We sought the pressure at which the maximum zone-centre phonon frequency without LO shift of HgTe (zinc blende) reached 115 cm⁻¹ to within 1 cm⁻¹, using PBEsol calculations in VASP. Runs were possible only at 0, 1, 2 and 4 GPa.

We started at 0 GPa, which gave 110 cm⁻¹. With the first run at one end of the range and its value too low, the remaining settings all lay on one side. We ran 1 GPa next and obtained 115 cm⁻¹. It was within the tolerance, so the search stopped there.